Target: a volume per atom of 12.875 Å³ for ZrTiO4 (I-4m2), give or take 0.007 Å³. The setting to find is the strain along [110] under uniaxial stress. Calculations are done with rigid-ion Morse in LAMMPS. The available settings are -2.4, -1.2, 0, +1.2 and +2.4 %. There are no runs at any other setting.

At +1.2 %, the result is 12.952 Å³.

We know that stretching a crystal usually gives it more volume. With the current value too high, that points to -1.2 %, and the run there gives 12.878 Å³.

That is within the tolerance, so the search stops here.